How the pressure sets the band gap of SrZrAl2O6 (R32)

The aim here is to find the pressure at which SrZrAl2O6 (R32) has a band gap of 3.605 eV, give or take 0.004 eV, using calculations with PBE in Quantum ESPRESSO 7.5. The calculations can only be run at a fixed set of settings, however: 0, 3, 6 and 12 GPa.

Starting at 0 GPa, we obtain 3.523 eV. The search began at an extreme setting, and the result came out too low. That leaves settings on one side only. Trying 6 GPa next gives 3.566 eV. On a straight line through the last two points, the target falls at about 11.4 GPa. The closest setting we can use is 12 GPa, and it yields 3.607 eV. Close enough to the target of 3.605 eV, that result ends the search.